To see at which biaxial strain in the (001) plane CdSn5O6 (Pmm2) attains a mean nearest-neighbour distance of 2.1634 Å, within 0.0020 Å, we run a sequence of calculations with PBE+D3(BJ) in VASP. We should keep in mind that runs can only be made at the following settings: -4.5, -3, -1.5 and 0 %.

The first calculation is done at 0 %. It gives 2.1957 Å. The value so far is too high. Since stretching a crystal usually moves its atoms apart, the next setting should lie on the side this indicates, and so we take -3 %, which gives 2.1636 Å. The result is close enough to the target of 2.1634 Å, and no further runs are needed.